### Screening crystals of space group P3m1 that contain arsenic for a set maximum zone-centre phonon frequency without LO shift

This search runs through 10 crystals of space group P3m1 that contain arsenic, one PBEsol calculation in the unnamed code at a time, until a maximum zone-centre phonon frequency without LO shift of 657.9 cm⁻¹, within 10.0 cm⁻¹, turns up.

Earlier work has calculated the mean nearest-neighbour distance for all candidates. The table lists them.

| candidate | mean nearest-neighbour distance (Å) |
|---|---|
| AlGaIn4As6 | 2.551 |
| AlGaInAs3 | 2.479 |
| Cd4As2S | 2.514 |
| Ga4Sb3As | 2.570 |
| Al2GaSb2As | 2.555 |
| Ga3AsN4 | 1.955 |
| GaB2SbAs2 | 2.143 |
| Al3AsPN | 2.158 |
| In3SbAsP | 2.622 |
| AlIn5As3P3 | 2.535 |

Earlier results for crystals of space group P3m1 that contain arsenic show that those with a larger mean nearest-neighbour distance mostly have a lower maximum zone-centre phonon frequency without LO shift. This trend guides the choice of candidates.

The search starts with Al2GaSb2As. Its maximum zone-centre phonon frequency without LO shift is 350.9 cm⁻¹.

Since the value lies below the target, we choose GaB2SbAs2 for its smaller mean nearest-neighbour distance, 2.143 Å. Its result is 651.0 cm⁻¹.

That matches the target of 657.9 cm⁻¹, and the search ends after two runs.